Locating a target transverse speed of sound among crystals of space group I4/mmm

A crystal with a transverse speed of sound of 2.975 km/s, within 0.080 km/s, was searched for among 14 crystals of space group I4/mmm. To this end, the transverse speed of sound was computed with UPET, using PET-OMat-S, for one candidate at a time.

The following table lists the candidates together with their mean nearest-neighbour distance, taken from earlier calculations.

| candidate | mean nearest-neighbour distance (Å) |
|---|---|
| HfCr2N3 | 2.04 |
| Ca2PbN2 | 2.32 |
| AlMo2 | 2.68 |
| Fe2NiPd5 | 2.70 |
| TiZn2 | 2.73 |
| HfTa2C3 | 2.24 |
| K2MgCrF6 | 2.19 |
| Mn2Co3Pt2 | 2.48 |
| ZrHf2CN2 | 2.28 |
| Ir2RuSi6 | 2.46 |
| AlInCoNi | 2.60 |
| Zr2Hf2NbN5 | 2.25 |
| In8CoCuPd2 | 2.72 |
| Cd2Pt10AsP | 2.57 |

Earlier results for crystals of space group I4/mmm show that those with a larger mean nearest-neighbour distance mostly have a lower transverse speed of sound. This trend was used to guide the choice of candidates. The calculation for AlInCoNi, chosen as the first candidate, yielded 2.232 km/s. This result is too low, so a crystal with a smaller mean nearest-neighbour distance was chosen next: Ca2PbN2, whose mean nearest-neighbour distance is 2.32 Å. It gave 3.046 km/s. Agreement within the tolerance was thereby obtained, and the search among the crystals was ended after two runs.